## Searching crystals of three elements for a target elastic constant C12

Which of 10 crystals of three elements has an elastic constant C12 of 96.7 GPa, within 2.0 GPa? The elastic constant C12 is determined for one candidate at a time with UPET using PET-OMat-S+D3(BJ).

Earlier calculations provide the volume per atom for every candidate, as summarised below.

```
candidate        volume per atom (Å³)
Zn2TeSe (R3m)                  25.423
SiSnC2 (P3m1)                  13.101
AlGa4P5 (R3m)                  20.186
In2GeTe (I-42d)                32.877
Hg2TeSe (R3m)                  32.350
Si7SnC8 (P3m1)                 10.931
Ga3Se3N (P-62m)                27.489
AlIn3S6 (R3)                   20.739
LaClO (P4/nmm)                 19.232
In2SeS (P-3m1)                 27.868
```

Earlier results for crystals of three elements point to a common trend: where the volume per atom is larger, the elastic constant C12 is mostly lower. This relation guided the choice of candidates.

1. Ga3Se3N is taken as the first candidate and yields 6.3 GPa.
2. The value lies below the target, which points to a candidate whose volume per atom is smaller. For SiSnC2, with 13.101 Å³, the result is 89.5 GPa.
3. A straight line through the last two points indicates a volume per atom of about 11.856 Å³, and Si7SnC8, whose volume per atom of 10.931 Å³ is the nearest among the rest, returns 95.7 GPa.

This crystal is therefore the one that was sought, and the search ended there.